At which biaxial strain in its plane does the band gap of PtSnSe4 (single layer) reach 0.691 eV, within 0.020 eV? This was determined with PW91 calculations in FLEUR MaX-R8.1. For every crystal, the structure entering these calculations had first been relaxed with PBE. At -3, -1.5, 0, +1.5 and +3 %, and at no other setting, runs could be performed.

At 0 %, the initial value is 0.863 eV.

To see which way to move from a value that is too high, the setting is changed to +1.5 %, where the result is 0.941 eV.

The linear estimate based on the last two runs is about -3.3 %. Running at the nearest available setting, -3 %, yields 0.680 eV.

This meets the target: at -3 % the value is 0.680 eV, after three runs in total.